For LuYCl6 (single layer), which biaxial strain in its plane brings the minimum direct gap to 5.16 eV, within 0.01 eV? We calculate it with PBEsol, using the unnamed plane-wave code. The settings we can actually compute are 0, +0.75, +1.5 and +3 %, and no others.

We start at 0 % and get 5.11 eV. The first run used a setting at the end of the range. Its result was too low. Only settings on one side remain. The next run uses +1.5 %. It gives 5.21 eV. Drawing a line through the last two points puts the target near +0.75 %. We take +0.75 %, the closest option, and get 5.16 eV. The result matches 5.16 eV within the tolerance, which ends the search after three runs.